Dependence of the volume per atom of LiH2N (I-4) on pressure

Calculations with VASP at the PBEsol level are used to find the pressure at which LiH2N (I-4) has a volume per atom of 7.218 Å³ ± 0.050 Å³. The permitted settings are 0, 2, 4 and 6 GPa. No other values can be requested.

Run 1: 4 GPa, result 6.852 Å³.

Value so far: too low. Physically, pressure lowers the volume per atom. The search therefore moves to 2 GPa, with the result 7.192 Å³.

That lies within the tolerance, so no further runs are made.